Adjustment of strain along [11-20] under uniaxial stress to reach a set volume per atom for HfSe2 (CdI2 type)

This search determined the strain along [11-20] under uniaxial stress at which the volume per atom of HfSe2 (CdI2 type) equalled 24.42 Å³ within 0.03 Å³, using PBE+D3(BJ) in GPAW 26.7.0. Only the settings -1.6, -0.8, 0, +0.8 and +1.6 % were open to calculation.

At 0 %, the starting point, the result was 24.17 Å³. The value so far was too low. Since stretching a crystal usually gives it more volume, the next run used +1.6 %, which gave 24.42 Å³. The target of 24.42 Å³ was thereby met within the tolerance, and the search ended after two runs.